The question is which of 11 crystals that contain nitrogen has a density of states near the Fermi level of 0.33 states/eV per atom, within 0.02 states/eV per atom. The density of states near the Fermi level is calculated with PBEsol in SIESTA, one candidate after the other. The following table gives the known volume per atom of the candidates. All values are from earlier calculations.

| candidate | structure | volume per atom (Å³) |
|---|---|---|
| HfCrN2 | P4/mmm | 10.36 |
| Ti3CN2 | P-3m1 | 9.57 |
| NbMoN2 | P4/mmm | 10.27 |
| Ga2AsN | Pmn2_1 | 16.51 |
| Zr3CN2 | P-3m1 | 12.19 |
| ZrTiN | Pmn2_1 | 13.96 |
| Zr4HfN5 | I4/mmm | 11.79 |
| Ga4InSb3N2 | R3m | 22.54 |
| AlGa3As3N | Pmm2 | 19.44 |
| AlIn2As2N | P3m1 | 22.11 |
| Ta3WN2 | Imm2 | 12.72 |

In earlier results for crystals that contain nitrogen, the volume per atom and the density of states near the Fermi level mostly move in opposite directions. A larger volume per atom points to a lower density of states near the Fermi level. This guides the search.

We start with Ga4InSb3N2. It gives 0.21 states/eV per atom. This is too low. So a crystal with a smaller volume per atom is next: AlGa3As3N, with 19.44 Å³. It gives 0.04 states/eV per atom. The result for AlGa3As3N does not follow the rule of thumb. So volume per atom does not explain everything. The search continues. Being below the target, this pointed towards a smaller volume per atom, so I took Zr4HfN5 next, with a volume per atom of 11.79 Å³, and got 0.32 states/eV per atom. The search is complete. This is the crystal it was looking for.